Sought: a crystal among 10 crystals that contain antimony with a shear modulus of 31.5 GPa, to within 0.8 GPa. Calculations use LDA in CP2K 2026.2, one candidate after another. Each candidate's mean nearest-neighbour distance is known from earlier calculations and appears in the following table.

```json
[
  {"candidate": "Ga3SbAs2", "structure": "P3m1", "mean nearest-neighbour distance (Å)": 2.4624},
  {"candidate": "NiSbTe4", "structure": "P2/m", "mean nearest-neighbour distance (Å)": 2.6823},
  {"candidate": "Al4SbAs3", "structure": "Pm-3m", "mean nearest-neighbour distance (Å)": 2.6706},
  {"candidate": "AlIn3SbAsP2", "structure": "Cm", "mean nearest-neighbour distance (Å)": 2.4906},
  {"candidate": "SbI3", "structure": "P-31m", "mean nearest-neighbour distance (Å)": 3.0135},
  {"candidate": "Al2In2SbP3", "structure": "Pm", "mean nearest-neighbour distance (Å)": 2.4544},
  {"candidate": "ZnGeSb2", "structure": "I-42d", "mean nearest-neighbour distance (Å)": 2.5990},
  {"candidate": "ScSbSe3", "structure": "R3m", "mean nearest-neighbour distance (Å)": 2.6902},
  {"candidate": "Tl2BiSb", "structure": "P4/mmm", "mean nearest-neighbour distance (Å)": 3.3083},
  {"candidate": "Bi2Sb4Te3Se6", "structure": "C2/m", "mean nearest-neighbour distance (Å)": 2.8749}
]
```

For crystals that contain antimony, earlier results show that the shear modulus is mostly lower when the mean nearest-neighbour distance is larger, so the next candidate is chosen with that in mind.

NiSbTe4 comes first. Its shear modulus is 18.6 GPa. The result is too low. Next is Al2In2SbP3, whose mean nearest-neighbour distance is smaller at 2.4544 Å, and it gives 33.8 GPa. Linear estimate from the last two results: a mean nearest-neighbour distance of about 2.4889 Å. The closest remaining candidate is AlIn3SbAsP2, at 2.4906 Å, giving 31.2 GPa. This crystal meets the target within the tolerance, which ends the search.